The task is to find, among 16 crystals that contain molybdenum, one whose formation energy is -0.77 eV/atom to within 0.02 eV/atom. Each candidate is calculated separately with MACE-MPA-0+D3(BJ) in MACE. Earlier calculations give the volume per atom of each candidate, as listed in the table below.

```
candidate         volume per atom (Å³)
Mo2TeS3 (P-3m1)                  19.01
Mo2SeS3 (P2_1/m)                 18.35
Mo4SeS7 (P3m1)                   18.03
WMoTe4 (P-6m2)                   24.53
W2MoSe2S4 (Cm)                   18.47
WMo3Se8 (Imm2)                   20.49
MoS2 (P6_3/mmc)                  17.76
WMoS4 (P-6m2)                    17.87
W2MoSeS5 (Cm)                    18.10
W2MoSi6 (C222)                   13.10
MoSnS4 (P-6m2)                   19.45
MoSeS (Cm)                       18.87
WMoS4 (Cm)                       17.61
Mo2SeS3 (Pmn2_1)                 18.29
MoSe2 (R3m)                      20.19
WMo2S6 (Cm)                      17.60
```

The choice is guided by earlier results for crystals that contain molybdenum, in which a larger volume per atom mostly comes with a higher formation energy.

We begin with MoSnS4. Its formation energy comes out as -0.53 eV/atom.

The result is above the target. We therefore turn to a crystal with a smaller volume per atom, namely WMo2S6 (17.60 Å³), and obtain -0.98 eV/atom.

A linear estimate based on the last two results points to a volume per atom of about 18.46 Å³. We take W2MoSe2S4, whose volume per atom of 18.47 Å³ is closest among those left, and get -0.84 eV/atom.

A straight line through the last two results puts the target at a volume per atom of about 18.90 Å³. Among the remaining candidates, MoSeS comes nearest, with 18.87 Å³, and gives -0.84 eV/atom.

To bring the value up, we pick a crystal whose volume per atom is larger: Mo2TeS3, at 19.01 Å³. The result is -0.76 eV/atom.

Since this result lies within the tolerance, this crystal is the one sought.